Matching a given longitudinal speed of sound among crystals that contain silicon

The longitudinal speed of sound of 15 crystals that contain silicon is calculated one candidate at a time, with SevenNet-l3i5 in SevenNet, until one comes within 0.200 km/s of 7.298 km/s. Earlier calculations give the following values of mean nearest-neighbour distance for the candidates.

```
candidate      structure  mean nearest-neighbour distance (Å)
HfCo2SiGe           Cmcm                               2.3635
LuNbSiGeO8         I-4m2                               1.7742
HfSi2GeO8             P2                               1.8267
Na4SiGeSO5            Cm                               1.9290
Si2TeS3               C2                               2.2149
SiCO4              F-43m                               1.4071
ZrW3Si5               Cm                               2.5856
Ir2SiGe           Pmn2_1                               2.4740
Ti3V3Si2C4          P3m1                               2.1553
Pd4SiGe           Pmc2_1                               2.4581
WSiGe               I4mm                               2.6622
SiSn                Pmma                               2.5101
HfSi3S8             C2/m                               2.2887
Hf4Si2GeSnO16      P-4m2                               1.8099
TiTaMoSi6             P2                               2.5427
```

In selecting candidates, use was made of the observation that crystals that contain silicon with a larger mean nearest-neighbour distance mostly have a lower longitudinal speed of sound, according to earlier results.

The first candidate is Pd4SiGe, with a calculated longitudinal speed of sound of 4.387 km/s. The result lies below the target, so Na4SiGeSO5, whose mean nearest-neighbour distance is smaller at 1.9290 Å, is calculated next. It yields 5.297 km/s. Since the result is too low, SiCO4 is chosen next for its smaller mean nearest-neighbour distance of 1.4071 Å. Its calculated value is 11.761 km/s. A straight line through the last two results puts the target at a mean nearest-neighbour distance of about 1.7674 Å. Of the remaining candidates, LuNbSiGeO8 comes nearest, with 1.7742 Å, and gives 7.321 km/s. As the result lies within the tolerance, the search ended with this crystal.